### Matching a set minimum direct gap within crystals that contain aluminium

One candidate at a time, the minimum direct gap of 12 crystals that contain aluminium is calculated with LDA in VASP 6.6.1 until one comes to 3.0 eV, within 0.1 eV. The table lists the mean nearest-neighbour distance of every candidate, taken from earlier calculations.

```
candidate	mean nearest-neighbour distance (Å)
AlIn2As3 (P3m1)	2.523
AlInP2 (P3m1)	2.398
YAl3O6 (R3)	1.892
AlP (zinc blende)	2.357
NbAlO4 (Cmmm)	1.924
Al2Ga3P5 (Cm)	2.341
AlIn3P4 (P3m1)	2.457
LuScAl2O6 (I-42m)	1.913
AlGaIn2P4 (P-4m2)	2.402
LaAlO3 (P3m1)	2.042
AlGa2In2N5 (R3m)	2.146
ScAl3N4 (P-43m)	1.921
```

In earlier results for crystals that contain aluminium, the minimum direct gap is mostly smaller when the mean nearest-neighbour distance is larger. This is used to choose the next candidate.

First calculated: AlGa2In2N5, at 1.4 eV. To bring the value up, YAl3O6 is taken next, with a smaller mean nearest-neighbour distance of 1.892 Å. It gives 5.2 eV. A linear estimate from the last two results gives a mean nearest-neighbour distance of about 2.039 Å. The closest remaining candidate is LaAlO3 (2.042 Å), which yields 2.8 eV. Since the value is below the target, a candidate with a smaller mean nearest-neighbour distance follows: NbAlO4, at 1.924 Å. Result: 1.4 eV. Contrary to the rule of thumb, NbAlO4 is further from the target than the previous candidate. The mean nearest-neighbour distance is not the only factor. To bring the value up, LuScAl2O6 is taken next, with a smaller mean nearest-neighbour distance of 1.913 Å. It gives 2.9 eV. With 2.9 eV, LuScAl2O6 meets the target after five runs.